We search 12 crystals of two elements for a maximum zone-centre phonon frequency without LO shift of 632.5 cm⁻¹, within 20.0 cm⁻¹. Candidates are calculated one by one with LDA in the unnamed plane-wave code.

From earlier calculations, the candidates have these mean nearest-neighbour distances:

```
candidate	structure	mean nearest-neighbour distance (Å)
GePb	zinc blende	2.7097
NbPt3	Cu3Au type	2.7772
Y2O3	P-3m1	2.2391
ZnO	wurtzite	1.9437
SnSe2	Fd-3m	2.6943
Co2W	CdI2 type	2.4294
Sc4C3	R-3m	2.1594
ZnHg	P4/mmm	2.7646
MgZn	WC type	2.7879
Al3Ag	P-6m2	2.7628
Cu2O	Pn-3m	1.8042
CeO2	fluorite	2.3203
```

Earlier results on crystals of two elements show mean nearest-neighbour distance and maximum zone-centre phonon frequency without LO shift moving in opposite directions in most cases. So a larger mean nearest-neighbour distance points to a lower maximum zone-centre phonon frequency without LO shift.

1. MgZn is tried first. Its maximum zone-centre phonon frequency without LO shift is 268.7 cm⁻¹.
2. The value is too low. Next comes Sc4C3, whose mean nearest-neighbour distance is smaller, at 2.1594 Å. It gives 619.2 cm⁻¹.

The target was 632.5 cm⁻¹, and this crystal meets it. We stop after two runs.